### Finding the right biaxial strain in the (100) plane for a target mean nearest-neighbour distance of GaCuSe2 (I-42d)

We want to find the biaxial strain in the (100) plane at which GaCuSe2 (I-42d) has a mean nearest-neighbour distance of 2.3913 Å, to within 0.0005 Å. The calculations use PBEsol in the unnamed plane-wave code. Keep in mind that the runs are limited to -0.5, 0, +0.5 and +1 %.

A first run at 0 % comes out at 2.3942 Å. The current value is too high. From physics, stretching a crystal usually moves its atoms apart, so the search moves on to -0.5 %. The result is 2.3910 Å. This is within the tolerance, and no further runs are needed.